## Target mean nearest-neighbour distance: a search through crystals of two elements

Aim of this series: pick out, from 11 crystals of two elements, a crystal with a mean nearest-neighbour distance of 2.65 Å within 0.05 Å, calculating one candidate at a time with CHGNet 0.3.0 in the chgnet package. Listed below is the mean atomic mass of each candidate, known in advance.

```
candidate   structure  mean atomic mass (u)
CaTl3      Cu3Au type                163.30
Ba3P4            Fdd2                 76.56
HfO2           P2_1/c                 70.16
Al2S3            R-3c                 30.03
AlN          wurtzite                 20.49
HfPt        CsCl type                186.79
CrB              Cmcm                 31.40
TaIr3      Cu3Au type                189.40
Ga2O3            R-3c                 37.49
PbTe        NiAs type                167.40
SiSn         wurtzite                 73.40
```

The next candidate was chosen using earlier results for crystals of two elements, in which a higher mean atomic mass mostly came with a larger mean nearest-neighbour distance. The first crystal calculated was PbTe, with a result of 3.29 Å. Since the value was too high, the next candidate needed a lower mean atomic mass. Ba3P4, at 76.56 u, was run and gave 2.66 Å. That matched the target of 2.65 Å within the tolerance, and the search among crystals stopped here.